### Screening point defects in crystals that contain scandium for a target change in volume per atom

Target: a change in volume per atom of 0.6 %, within 0.1 %, among 10 point defects in crystals that contain scandium. Candidates are run one by one with SevenNet-l3i5+D3(BJ) in SevenNet 0.13.0. Earlier calculations give the following distance to the site's neighbours for the candidates.

```
candidate   crystal structure                      defect  mean distance to neighbours (Å)
ScInCu2O4               P-3m1                       25% N                            1.765
ScTaSiGeO8              I-4m2  Nb-doped, cell of 48 atoms                            2.147
Sc2Ga2InN5                R3m  Sn-doped, cell of 40 atoms                            2.212
LuScBr2O2                P4mm  Te-doped, cell of 24 atoms                            3.255
Sc3AlInN5                 R3m  Hg-doped, cell of 40 atoms                            2.333
ScAlO3                    R32  Ga-doped, cell of 40 atoms                            2.029
ScAlGaInO6                 R3  Hg-doped, cell of 40 atoms                            2.280
ScNbO4                   P2/c                     12.5% V                            1.932
ScGaN2                  P-4m2                     12.5% O                            2.100
ScAl2Ga3N6                 Cm                     8.33% C                            1.988
```

Earlier results for point defects in crystals that contain scandium show that those with a larger distance to the site's neighbours mostly have a larger change in volume per atom. This guides the choice here.

Calculated first, ScNbO4 with 12.5% V has a change in volume per atom of −1.1 %. That is too low, so a crystal with a larger distance to the site's neighbours is next: Hg-doped Sc3AlInN5, at 2.333 Å. It gives 2.7 %. On a straight line through the last two points, the target lies near a distance to the site's neighbours of 2.111 Å. ScGaN2 with 12.5% O (2.100 Å) is nearest and yields 0.6 %. This is the crystal the search was for, and no further candidate is checked.